At which share of Ga replaced by Al does the lattice parameter a of Ga4GeSb2Te (I-42m) reach 6.053 Å, within 0.002 Å? This is answered with PBEsol calculations in VASP 6.6.1. The available settings are limited to 0, 25, 50, 75 and 100 %.

Starting at 0 %, the calculation gives 6.031 Å.
The first run used the setting at one end of the range, and its value came out too low. That leaves only the settings on one side, so 50 % is tried next. It gives 6.054 Å.
The target is 6.053 Å, and this result is within tolerance. The search ends after two runs.